Among 16 crystals of space group P2/m, one with a Debye temperature of 427.4 K to within 10.0 K is sought. Each candidate in turn is calculated with SevenNet-l3i5 in SevenNet 0.13.0.

For all candidates, the mean atomic mass is known beforehand. It is listed below.

```
candidate  mean atomic mass (u)
Hf2TiNbO8                  52.1
Sn6Se5S                    94.9
Al2RhRu                    64.5
Fe2CoNi                    57.3
Cd4SiSnO8                  51.7
FeNiPt2                   126.2
FeRuS4                     47.5
YScIn2N4                   52.4
YScGaInN4                  46.8
SrNb2C2                    59.5
LiScNbS4                   39.0
CoNiPt2                   126.9
Mg4HfSnO8                  37.3
LaLuF6                     53.5
Co5Ni                      58.9
HfGeSn2O8                  51.4
```

The choice of candidates rests on earlier results for crystals of space group P2/m: in these, a higher mean atomic mass usually comes with a lower Debye temperature.

The search starts with YScIn2N4, which gives 487.2 K. The result is too high. The next candidate therefore has a higher mean atomic mass: Al2RhRu, at 64.5 u, which gives 427.4 K. With this result the search is complete after two runs, and this crystal is the one sought.